The question to be answered is which of 11 crystals that contain strontium has an effective electron mass of 0.119 mₑ, within 0.020 mₑ. The effective electron mass is calculated for one candidate at a time with TASK in GPAW 26.7.0. Before the values were computed, the structures were relaxed with r2SCAN.

Earlier calculations give the minimum direct gap of the candidates, which is tabulated below.

```
candidate	structure	minimum direct gap (eV)
SrHfO3	cubic perovskite	5.440
SrSnO3	cubic perovskite	3.842
SrZrO3	cubic perovskite	4.875
SrCaHf2O6	Imm2	5.590
Sr3Te2Se	P-6m2	3.964
SrAl2Bi2	P6_3/mmc	0.490
SrAl2As2	P6_3/mmc	2.115
Sr3SiO	Pm-3m	0.664
SrS	rock salt	4.516
SrCaSn2O6	Imm2	3.636
SrAl2P2	P6_3/mmc	2.337
```

Earlier results for crystals that contain strontium show that those with a larger minimum direct gap mostly have a larger effective electron mass. This is used to guide the choice of the next candidate. A first calculation is made for SrHfO3, giving 0.503 mₑ. A value above the target calls for a crystal with a smaller minimum direct gap. The choice falls on SrAl2As2 (2.115 eV), which yields 0.322 mₑ. This is too high, so a crystal with a smaller minimum direct gap is taken next: SrAl2Bi2, whose minimum direct gap is 0.490 eV. It gives 0.064 mₑ. The linear estimate from the last two results is a minimum direct gap of about 0.836 eV. Since Sr3SiO, at 0.664 eV, is the closest candidate remaining, it is calculated next, giving 0.126 mₑ. This result is within the tolerance of the target, so the search among the crystals is complete.